In this exercise, we look for the biaxial strain in the (0001) plane at which AlGaIn2O6 (R3) has a density of 6.36 g/cm³, to within 0.01 g/cm³. The calculations use PBEsol in VASP. The available runs cover 0, +0.8, +1.6 and +2.4 %, and no other settings.

Our first run is at 0 %. The result is 6.44 g/cm³.

The current value is too high. We know that stretching a crystal usually lowers its density. That points to +0.8 % as the next setting, and it gives 6.38 g/cm³.

That moved toward the target, but not far enough. The next run is further on, at +1.6 %, and gives 6.33 g/cm³.

So +0.8 % and +1.6 % bracket the target of 6.36 g/cm³, yet neither result is close enough. The nearer one is +0.8 %, giving 6.38 g/cm³. If we draw a straight line between the two results, it reaches the target at roughly +1.12 %.

All runs so far are summarised below, listed in the order in which they were made.

| strain (%) | density (g/cm³) |
|---|---|
| 0 | 6.44 |
| 0.8 | 6.38 |
| 1.6 | 6.33 |